Question: at which pressure does the maximum atomic spin moment of Mn3Ge (P6_3/mmc) reach 1.32 μB, within 0.01 μB? Calculations with SOGGA in VASP 6.6.1 are used to answer it. Only the settings 0, 4, 8, 12 and 16 GPa are accessible to the calculations.

At 0 GPa, the first calculation yields 1.47 μB. Because the starting setting lies at the edge of the range and its result is too high, the remaining settings all lie on one side. Of these, 4 GPa is run next and yields 1.42 μB. A straight line through the last two runs reaches the target at about 12.0 GPa. The nearest available setting is 12 GPa, which gives 1.33 μB. The value is within the tolerance. The search ends.

For reference, the runs described above are listed below in order of execution.

\begin{tabular}{lr}
\hline
pressure (GPa) & max. spin moment of an atom (μB) \\
\hline
0 & 1.47 \\
4 & 1.42 \\
12 & 1.33 \\
\hline
\end{tabular}